At which biaxial strain in the (001) plane does the strain normal to the plane of YSc5N6 (Pmmm) reach 0.422 %, within 0.080 %? I answer this question with PBEsol calculations in VASP 6.6.1. For this question, I am limited to -1.6, -0.8, +0.8 and +1.6 %.

I begin at +0.8 %, which gives -0.368 %.

My result is too low at this point. Since a crystal that is stretched in a plane usually gets thinner across it, the next setting should be -0.8 %. It gives 0.400 %.

With this I have reached 0.422 % within the tolerance, after two runs in all.